### The share of Ni replaced by In that brings NiBr2 (R-3m) to the wanted maximum atomic spin moment

The task is to find the share of Ni replaced by In at which NiBr2 (R-3m) has a maximum atomic spin moment of 1.25 μB, within 0.01 μB. I use PBE+D3(BJ) calculations in VASP for it. The available runs cover 0, 8.33, 14.29 and 25 %, with nothing in between.

Starting at 14.29 %, I get a value of 1.31 μB.

Too high so far, and one point does not show which way to move. A second run at 8.33 % gives 1.35 μB.

Going by a straight line through the last two points, the target lies at about 23.2 %. So I take 25 %, the nearest setting, which gives 1.25 μB.

That result is close enough to 1.25 μB, and the search ends after three runs.